The aim is to find, by calculation with PBEsol in SIESTA, the biaxial strain in the (001) plane for which the mean nearest-neighbour distance of ZrTi2PtSi4 (Pm) equals 2.4726 Å within 0.0010 Å. Calculations are available at -1.5, -1, -0.5 and 0 % and at no other settings.

The search opens with a run at 0 %, which gives 2.4879 Å. So far the result is too high. It is known that stretching a crystal usually moves its atoms apart, and this points the search toward -1 %. The value there is 2.4726 Å. Here the result agrees with the target of 2.4726 Å to within the tolerance, and the search closes after two runs.